At which biaxial strain in the (100) plane does the Fermi velocity of Ti2CN (Pmm2) reach 2.22 ×10⁵ m/s, within 0.02 ×10⁵ m/s? PBE calculations in GPAW answer this. You can run the calculation at -1.2, 0, +1.2 and +2.4 %, but at no other setting.

The run at 0 % comes first and returns 2.27 ×10⁵ m/s. The value is too high, and with only one run the direction is open, so a second run is made at -1.2 %. Result: 2.31 ×10⁵ m/s. From a straight line through the last two points, the target lies at about +1.5 %. At +1.2 %, the nearest available setting, the run gives 2.19 ×10⁵ m/s. Neither 0 % nor +1.2 %, two neighbouring settings, gives a result within the tolerance, although 2.22 ×10⁵ m/s lies between their results. +1.2 % comes closest with 2.19 ×10⁵ m/s. The interpolated setting is about +0.7 %.